In this example we search 10 crystals that contain titanium for a transverse speed of sound of 3.87 km/s, allowing 0.08 km/s, and we calculate the transverse speed of sound of one candidate at a time with SevenNet-0 in SevenNet 0.13.0. The following table summarises the mean nearest-neighbour distance for all candidates, as obtained in earlier calculations.

```
candidate,structure,mean nearest-neighbour distance (Å)
TiNi2Sb,P6_3/mmc,2.515
Ti5Cr2N7,C2/m,2.043
TiVO4,C2/c,1.926
TiTaAl2,Pmmm,2.787
TiNiSn,half-Heusler,2.575
Zr6TiTe2,P-62m,2.899
ZrHfTiN3,Imm2,2.214
HfTiCN,P4/mmm,2.217
Ti3Co2PdGe3,Amm2,2.474
Ti2MnSnO6,R3,1.977
```

Within crystals that contain titanium, earlier results show that a lower transverse speed of sound is mostly found together with a larger mean nearest-neighbour distance, and we let this guide the choice. The first candidate is ZrHfTiN3, and the calculation gives a transverse speed of sound of 3.50 km/s. As the last result is too low, we pick Ti5Cr2N7, whose mean nearest-neighbour distance of 2.043 Å is smaller, and find 3.89 km/s. This crystal thus meets the target of 3.87 km/s within the tolerance, and the search is complete after two runs.